Searching among crystals that contain gallium for a chosen band gap

The aim is to find which of 10 crystals that contain gallium has a band gap of 1.25 eV, within 0.07 eV. The band gap is calculated for one candidate at a time, with LDA in VASP.

Earlier calculations give the volume per atom of every candidate. These values are collected in the table below.

| candidate | volume per atom (Å³) |
|---|---|
| Ga3InAs3P (Pm) | 22.7 |
| Al3GaAsP3 (R3m) | 20.6 |
| GaAlSb2 (Ima2) | 28.3 |
| Zn2AlGa2InO8 (Pm) | 10.7 |
| BaGaO2F (P4/mmm) | 12.4 |
| SrGa2 (P6/mmm) | 24.0 |
| GaAgO2 (R-3m) | 11.6 |
| TiNbGa2 (Pmmm) | 15.1 |
| Al3GaB2N6 (P3m1) | 9.0 |
| GaAuSeS (P3m1) | 22.6 |

Among crystals that contain gallium, a larger volume per atom mostly goes with a smaller band gap, as earlier results show. The search uses this to choose the next candidate.

The search starts with TiNbGa2, which gives 0.00 eV. A result that is too low calls for a smaller volume per atom. The candidate Al3GaB2N6 has 9.0 Å³. It yields 3.69 eV. A straight line through the last two results puts the target at a volume per atom of about 13.0 Å³. Of the crystals left, BaGaO2F comes nearest (12.4 Å³) and gives 1.24 eV. This value is within the tolerance. The search thus ends after three runs with this crystal.